We ask at which biaxial strain in the (0001) plane the band gap of BN (P-6m2) reaches 4.80 eV, within 0.01 eV, and answer this with calculations using r2SCAN+rVV10 in VASP 6.6.1. Runs are available at 0, +1.5, +3 and +4.5 % and at no other settings.

At 0 %, the first calculation yields 4.89 eV.

With the first run at the edge of the range and its value too high, every remaining candidate lies on one side. The search turns to +3 % and obtains 4.71 eV.

The linear estimate from the last two runs points to about +1.5 %. We run the nearest available setting, +1.5 %, and obtain 4.80 eV.

With this result inside the tolerance, the search concludes.

The next table sets out each of these runs in the order in which they were performed.

\begin{tabular}{lr}
\hline
strain (\%) & band gap (eV) \\
\hline
0 & 4.89 \\
3 & 4.71 \\
1.5 & 4.80 \\
\hline
\end{tabular}